This search looks for a crystal among 12 crystals that contain beryllium whose formation energy comes to -1.9610 eV/atom, to within 0.1000 eV/atom. Each is calculated in turn with PBEsol in Quantum ESPRESSO. Mean nearest-neighbour distance of the candidates, from earlier calculations:

```
candidate                  mean nearest-neighbour distance (Å)
VBeN2 (P6_3/mmc)                                        1.9379
Ca2BeF6 (Immm)                                          1.9316
Be4GaRe (F-43m)                                         2.2705
ZnBeTeSe (P3m1)                                         2.3291
BeCd2 (C2/c)                                            2.5501
ZnBe3O4 (Amm2)                                          1.6593
BeHgF3 (cubic perovskite)                               2.0303
BeCd4Te5 (R3m)                                          2.6987
MgBe3O4 (Pm)                                            1.6676
Be5Co (F-43m)                                           2.1422
RbNaBeF4 (P6_3)                                         1.8349
BeS (rock salt)                                         2.2940
```

Earlier results on crystals that contain beryllium show a trend: where mean nearest-neighbour distance is larger, formation energy is mostly higher. Candidates are chosen with this in mind.

Run 1, BeCd2: 0.2444 eV/atom.

The result is above target, so BeHgF3, with a smaller mean nearest-neighbour distance of 2.0303 Å, is next. It gives -1.9113 eV/atom.

Match found after two runs: this is the crystal that was sought.